**Setting the lattice parameter a of CdSnSbI (Pmmn) by pressure**

At what pressure does the lattice parameter a of CdSnSbI (Pmmn) come to 4.2003 Å, to within 0.0010 Å? I looked for it with PBE+D3(BJ), run in the unnamed plane-wave code. At the moment the only settings I can compute are 0, 0.5, 1, 1.5 and 2 GPa.

Starting at 2 GPa, I got 4.1829 Å. Right now the value is too low. Since pressure usually shortens the lattice parameters, I moved to 1.5 GPa. The value there is 4.1882 Å. The linear estimate from the last two runs is about 0.36 GPa. I used 0.5 GPa, the closest setting, and got 4.2008 Å. That result meets the target within the tolerance. No further runs are needed.